From a set of 14 crystals that contain nitrogen, a crystal with a refractive index of 1.67 (tolerance 0.05) is sought. The calculations are carried out with PBEsol in VASP 6.6.1, for one candidate at a time.

The following table lists the minimum direct gap of the candidates, taken from previous calculations.

| candidate | structure | minimum direct gap (eV) |
|---|---|---|
| CsN3 | P4/mmm | 3.9 |
| Sr2NCl | R-3m | 1.8 |
| Si5GeN8 | R-3m | 2.3 |
| ScInN2 | I-42d | 2.3 |
| Zr3Si3N8 | R3 | 2.4 |
| ZnGeN2 | I-42d | 1.6 |
| ScAl2Ga3N6 | P-4m2 | 2.5 |
| CuCSN | R3m | 2.4 |
| AlNO4 | I-4 | 6.5 |
| Sc2AlN3 | I-4m2 | 2.3 |
| Sc2AlInN4 | I-4m2 | 1.5 |
| ScNO4 | I4_1/amd | 3.4 |
| GaN | NiAs type | 1.7 |
| YGaN2 | P-4m2 | 1.7 |

The search is guided by earlier results for crystals that contain nitrogen: in these, a larger minimum direct gap is mostly accompanied by a lower refractive index. GaN is taken as the starting candidate, and its refractive index is found to be 2.97. That is too high, so the next candidate has a larger minimum direct gap: AlNO4, at 6.5 eV. It gives 1.66. This lies within the tolerance around the target of 1.67, so this crystal is the one sought. The search required two runs.